Target: a formation energy of −2.9639 eV/atom within 0.0200 eV/atom for Sc3InO6 (R3). Variable: share of Sc replaced by Al. Calculations: PBEsol, VASP 6.6.1. Restriction: the setting is limited to 0, 33.3, 66.7 and 100 %.

First run, at 66.7 %: −2.8558 eV/atom. The value is too high. One run does not give the direction, so a second run follows at 100 %: −2.7268 eV/atom.

The linear estimate is about 39 %, and the nearest setting available is 33.3 %. It gives −2.9767 eV/atom. This is within the tolerance, and the search ends.